## Screening films that contain aluminium by electron affinity

Using PBEsol in VASP, we work through 12 films that contain aluminium, one at a time, in search of an electron affinity of 3.6 eV within 0.1 eV.

For each candidate, the band gap is already known from earlier calculations:

| candidate | crystal structure | film | band gap (eV) |
|---|---|---|---|
| GaAlN2(11-20) | P3m1 | 9.4 Å | 2.3 |
| Al5As4P(010) | Cm | 4.0 Å | 1.9 |
| Al2GaInN4(100) | I-4 | 4.6 Å | 0.8 |
| Y2Al4Ga3N9(010) | – | 14 Å, Y at the surface | 1.1 |
| Al4GaP5(11-20) | R3m | 3.9 Å | 2.1 |
| AlGaInAs3(11-20) | P3m1 | 10.3 Å | 0.8 |
| Al2GaInP4(11-20) | P3m1 | 3.9 Å | 2.0 |
| Al6SbAsP4(010) | Cm | 11.9 Å | 0.6 |
| LiAlO2(001) | P4_12_12 | 4.7 Å | 3.5 |
| AlGa3As2P2(010) | Cm | 5.9 Å | 0.2 |
| Al2GaBSb2As2(010) | Cm | 8.0 Å | 0.8 |
| AlGaIn3As5(010) | Cm | 8.4 Å | 1.0 |

Earlier results establish a rule that holds for films that contain aluminium: as the band gap rises, the electron affinity mostly falls. This rule steers the search.

The first candidate is Al2GaBSb2As2(010), and its electron affinity comes out as 4.3 eV.

Since the result is too high, the next candidate has a larger band gap. We choose Al2GaInP4(11-20) (2.0 eV) and obtain 3.8 eV.

A straight line through the last two results puts the target at a band gap of about 2.5 eV. Of the remaining candidates, GaAlN2(11-20) comes closest, with 2.3 eV, and gives 3.6 eV.

The value lies within the tolerance, so this is the crystal in question and no further candidates need checking.